We seek the share of Te replaced by Se at which Nb3Te (Pm-3n) attains a lattice parameter a of 5.227 Å to within 0.002 Å, determining it through HSE06 calculations in the unnamed code. It should be kept in mind that the available settings are limited to 0, 6.25, 12.5 and 25 %.

The opening run is made at 12.5 % and returns 5.221 Å. Being too low, the value calls for a second run to find the direction, and at 0 % this yields 5.237 Å. On a linear estimate the target lies at about 7.8 %, and at 6.25 %, the nearest setting available, one obtains 5.228 Å. This lies within the tolerance, and the search ended there.

Each of the calculations discussed above is listed in the table that follows, in the order in which it was run.

| share replaced (%) | a (Å) |
|---|---|
| 12.5 | 5.221 |
| 0 | 5.237 |
| 6.25 | 5.228 |